# Finding the pressure that gives FeNiPdPt (Pmmm) the wanted density

Question: which pressure brings the density of FeNiPdPt (Pmmm) to 12.807 g/cm³, within 0.050 g/cm³? We use PBE calculations in VASP 6.6.1 to find out. You can run the calculation at 0, 4, 8 and 16 GPa, but at no other setting.

First we calculate at 4 GPa. This gives 12.905 g/cm³. The current value is too high. Because pressure raises the density, the next setting is 0 GPa. This run gives 12.653 g/cm³. The target 12.807 g/cm³ lies between the results for 0 GPa and 4 GPa. These two settings are neighbours. Neither result is within the tolerance. The closest is 4 GPa, with 12.905 g/cm³. A straight line between the two results reaches the target at about 2.4 GPa.